This example shows how to search 10 crystals that contain niobium for a maximum zone-centre phonon frequency without LO shift of 426.8 cm⁻¹, to within 20.0 cm⁻¹, by calculating the maximum zone-centre phonon frequency without LO shift of one candidate at a time with r2SCAN in VASP 6.6.1.

For every candidate we already know the mean atomic mass, as shown in the following table.

| candidate | mean atomic mass (u) |
|---|---|
| NbAlO4 (I-4m2) | 30.65 |
| ScNbO4 (P2/c) | 33.64 |
| NbCu3S4 (P-43m) | 51.47 |
| NbAl6W (P4/mmm) | 54.83 |
| TiNbCN (P4/mmm) | 41.70 |
| NbPt2 (I4/mmm) | 161.02 |
| NbRe (Cmmm) | 139.56 |
| TaNb3As2N2 (Pmm2) | 79.69 |
| NbSi (Cmmm) | 60.50 |
| NbV (CsCl type) | 71.92 |

Earlier results for crystals that contain niobium show that those with a higher mean atomic mass mostly have a lower maximum zone-centre phonon frequency without LO shift. We use this to guide our choice.

First, NbV: the calculation gives 242.4 cm⁻¹.

That falls short of the target, so we choose a candidate with a lower mean atomic mass, namely NbAlO4 at 30.65 u. The calculation gives 711.1 cm⁻¹.

If we draw a straight line through the last two results, the target falls at a mean atomic mass of roughly 55.68 u. The closest remaining candidate is NbAl6W (54.83 u), which gives 380.2 cm⁻¹.

The last two results define a straight line that reaches the target at a mean atomic mass of about 51.42 u. NbCu3S4, with 51.47 u, is the closest of the remaining crystals, and it gives 432.9 cm⁻¹.

This lies within the tolerance, so we have found our crystal after four runs.